A screen of crystals that contain aluminium for a chosen minimum direct gap

Calculations with PW91 in FLEUR MaX-R8.1, performed for one candidate at a time, were used to find which of 11 crystals that contain aluminium has a minimum direct gap of 0.901 eV, within 0.200 eV. For the geometries, we relied on an earlier relaxation with PBEsol.

For every candidate, the mean atomic mass is available beforehand, as listed below.

| candidate | structure | mean atomic mass (u) |
|---|---|---|
| LuScAl2O6 | Fm-3m | 36.99 |
| AlHO2 | Pmn2_1 | 15.00 |
| GaAlN2 | P4/mmm | 31.18 |
| AlN | NiAs type | 20.49 |
| Al2O3 | C2/m | 20.39 |
| Sc3AlN4 | R-3m | 27.23 |
| AlGaIn2N4 | Cm | 47.80 |
| GaAlN2 | P-4m2 | 31.18 |
| GaAlN2 | P3m1 | 31.18 |
| ScAl2GaN4 | P4mm | 28.08 |
| AlN | WC type | 20.49 |

Guided by earlier results for crystals that contain aluminium, candidates were chosen on the basis that a higher mean atomic mass mostly goes with a smaller minimum direct gap among them. For AlN (NiAs type), the first candidate, the calculated minimum direct gap is 5.133 eV. Next, LuScAl2O6 was chosen for its higher mean atomic mass of 36.99 u, since the previous value was too high. It yields 1.790 eV. With the value above the target, we turned to AlGaIn2N4, whose mean atomic mass is higher at 47.80 u, giving 0.878 eV. Since its value matches the target of 0.901 eV within the tolerance, this crystal is the one that was looked for.